**Locating a wanted band gap among crystals of space group I-42d**

Calculations with PBE0 in VASP search 10 crystals of space group I-42d for a band gap of 1.45 eV, within 0.10 eV, one candidate at a time. Before these calculations, the crystal structures had been relaxed with PBEsol. Each candidate's mean atomic mass is known in advance, as the following table shows.

```
candidate  mean atomic mass (u)
LiGaS2                    35.20
InBN2                     38.41
AgGaS2                    60.43
InCuSe2                   84.08
SiO2                      20.03
SnS2                      60.94
LiGaTe2                   82.97
LiGaSe2                   58.65
TiSe2                     68.60
MgSiAs2                   50.56
```

The choice follows a trend from earlier results for crystals of space group I-42d: those with a higher mean atomic mass mostly have a smaller band gap.

The first candidate is MgSiAs2, and its band gap is 2.45 eV. To bring the result down, the next candidate is SnS2, whose mean atomic mass of 60.94 u is higher. It gives 3.63 eV. The calculation for SnS2 departs from the target instead of approaching it. Other factors besides the mean atomic mass clearly play a part, and the search proceeds. Since the value is too high, the search moves to LiGaTe2, whose mean atomic mass is higher at 82.97 u. Its result is 3.18 eV. Since the value is too high, the search moves to InCuSe2, whose mean atomic mass is higher at 84.08 u. Its result is 1.42 eV. This crystal fits the target of 1.45 eV, and the search concludes after four runs in total.